### Identifying a candidate with the required effective electron mass among crystals of space group P-6m2 that contain chlorine

This section searches 10 crystals of space group P-6m2 that contain chlorine for one with an effective electron mass of 0.26 mₑ within 0.01 mₑ. Each candidate's effective electron mass is calculated in turn with PBEsol, using Quantum ESPRESSO.

The candidates and their minimum direct gap, as obtained in earlier calculations, are tabulated below.

| candidate | minimum direct gap (eV) |
|---|---|
| CsSr2AsCl2 | 0.496 |
| Ba2TlPCl2 | 0.634 |
| RbBa2PCl2 | 1.311 |
| Zn2BrCl3 | 0.848 |
| Ca2BrCl3 | 4.039 |
| Cd2BrCl3 | 0.967 |
| KSr2AsCl2 | 0.557 |
| Mg2BrCl3 | 2.845 |
| Cs3BrCl2 | 4.484 |
| Tl3Br2Cl | 1.700 |

Among crystals of space group P-6m2 that contain chlorine, a larger minimum direct gap has mostly gone with a larger effective electron mass in earlier results. This trend is used to choose which candidate to try.

First to be calculated is Ca2BrCl3, with an effective electron mass of 0.49 mₑ.

Since the result is above the target, CsSr2AsCl2 is chosen next for its smaller minimum direct gap of 0.496 eV. Its result is 0.26 mₑ.

This meets the target of 0.26 mₑ to within tolerance, and the search among the crystals ends.